**Selection of a crystal by bulk modulus from crystals of three elements**

Which of 14 crystals of three elements had a bulk modulus of 169.20 GPa, to within 8.00 GPa, was determined by calculating one candidate at a time with SevenNet-l3i5 in SevenNet. Earlier calculations had already given the volume per atom of every candidate. These values were as follows.

| candidate | volume per atom (Å³) |
|---|---|
| Co2RhIr (P3m1) | 12.80 |
| Ge3Sn3As8 (R3) | 26.60 |
| Mg3AsP (Pmm2) | 23.22 |
| CoNiPt2 (Pmmm) | 13.43 |
| CdPtPb (P-42m) | 24.71 |
| Ni6Bi5Sb (R32) | 19.37 |
| Al2SnC2 (P-3m1) | 13.55 |
| Ni9Sn2Sb (I4/mmm) | 12.96 |
| NbSiO4 (Cmmm) | 10.03 |
| TiSiO4 (P2) | 16.95 |
| NiIrSi4 (R-3m) | 14.61 |
| GeSnC14 (P-4m2) | 7.60 |
| HfPtSi (Pnma) | 16.29 |
| Al3Co2Cu3 (P-6m2) | 13.09 |

Among crystals of three elements, a larger volume per atom had mostly gone with a lower bulk modulus in earlier results, and the candidates were chosen accordingly.

Calculation began with Al3Co2Cu3, whose bulk modulus came out at 127.65 GPa.

A result that low called for a smaller volume per atom. The next candidate, NbSiO4, with a volume per atom of 10.03 Å³, gave 263.57 GPa.

A straight line through the last two results put the target at a volume per atom of about 12.15 Å³. Of the remaining candidates, Co2RhIr (12.80 Å³) came nearest and gave 274.75 GPa.

Against the rule of thumb, the result for Co2RhIr lay further from the target than before. The volume per atom thus did not account for everything, and the search proceeded. A result that high called for a larger volume per atom. The next candidate, Ni9Sn2Sb, with a volume per atom of 12.96 Å³, gave 172.47 GPa.

This crystal met the tolerance, and the search stopped after four runs.